Search over 10 point defects in crystals that contain hafnium for a defect formation energy of -1.10 eV, within 0.20 eV. Method: PBEsol. Program: GPAW. One candidate per run. From earlier calculations, the candidates have the following values of maximum shift of a host atom.

\begin{tabular}{lrrr}
\hline
candidate & crystal structure & defect & max. shift of a host atom (Å) \\
\hline
SrHfB2C2 & P-3m1 & Sr vacancy, cell of 23 atoms & 0.02 \\
HfTaC2 & R-3m & H interstitial, cell of 29 atoms & 0.11 \\
HfS2 & – & S-on-Hf antisite, sheet, cell of 36 atoms & 0.86 \\
HfSiS & P4/nmm & Si interstitial, −1\% biaxial strain in the (001) plane, cell of 25 atoms & 0.33 \\
ZrHf & WC type & Zr vacancy, cell of 35 atoms & 0.05 \\
HfSiC2 & P3m1 & C vacancy (site 2 of 6), cell of 35 atoms & 0.21 \\
HfSe2 & – & Se vacancy, sheet, cell of 35 atoms & 0.39 \\
HfAgGe & I4/mmm & Hf interstitial, cell of 31 atoms & 3.35 \\
Hf3Te2Se2S2 & – & Te vacancy, sheet, cell of 26 atoms & 0.31 \\
YHfFe4 & F-43m & Y vacancy, cell of 23 atoms & 0.33 \\
\hline
\end{tabular}

Among point defects in crystals that contain hafnium, those with a larger maximum shift of a host atom mostly have a higher defect formation energy. The search uses this.

1. Starting with the Si interstitial in HfSiS gives a defect formation energy of 5.51 eV.
2. Too high, so the search moves to a smaller maximum shift of a host atom. The Zr vacancy in ZrHf has 0.05 Å and gives 2.18 eV.
3. This is too high. The next candidate is the Sr vacancy in SrHfB2C2, whose maximum shift of a host atom is smaller, at 0.02 Å. It gives -1.13 eV.

This is the one that was looked for, with the target of -1.10 eV met.